Locating a crystal of a given band gap among crystals of four elements

The study searches 11 crystals of four elements for one with a band gap of 3.8 eV, within 0.1 eV. We compute the band gap for one candidate after another, using HSE06@PBE in GPAW 26.7.0. We take the crystal structures as relaxed with PBE and do not relax them again. The table lists the mean atomic mass of each candidate, which is already known.

```
candidate    structure  mean atomic mass (u)
Mg2Hg4SeS5        P3m1                    91
BaSrHf2O6        I-42m                    68
Ba2NbInO6       P4/mmm                    58
Cd2SeSO8            Pm                    39
LaAl2BiO6       P4/mmm                    50
CsGeI2Br          Pmmm                   108
Na3LiBr2Cl2       Cmm2                    38
Y2TaNbO8         P-4m2                    48
ZrSnPb2O6         Amm2                    72
Zn3Be3Se2S4         Cm                    42
CaLaInO4          I4mm                    51
```

The choice follows a trend in earlier results for crystals of four elements: a higher mean atomic mass usually comes with a smaller band gap.

1. Our first calculation, on Cd2SeSO8, returns 4.0 eV.
2. The result exceeds the target. We therefore pick Zn3Be3Se2S4, whose mean atomic mass is higher at 42 u, and obtain 4.0 eV.
3. Too high. The next candidate, Y2TaNbO8, has a higher mean atomic mass (48 u) and yields 3.8 eV.

With this result the search finds its crystal and stops after three runs.